I searched 8 crystals with the half-Heusler structure that contain fluorine for a volume per atom of 11.078 Å³, with a tolerance of 0.300 Å³, calculating one candidate at a time with PBE in GPAW 26.7.0.

These are the candidates and their mean atomic mass, which I already had.

| candidate | mean atomic mass (u) |
|---|---|
| SrHF | 35.9 |
| LaOF | 58.0 |
| ScHF | 21.7 |
| YHF | 36.3 |
| MnClF | 36.5 |
| PbClF | 87.2 |
| SnAsF | 70.9 |
| CuClF | 39.3 |

I chose the next candidate using a trend from earlier results: for crystals with the half-Heusler structure that contain fluorine, a higher mean atomic mass mostly means a larger volume per atom.

For CuClF, my first candidate, the volume per atom is 14.928 Å³. This is too high, so a crystal with a lower mean atomic mass is next: ScHF, with 21.7 u. It gives 10.957 Å³. That matches 11.078 Å³, so this is the crystal I was after, found in two runs.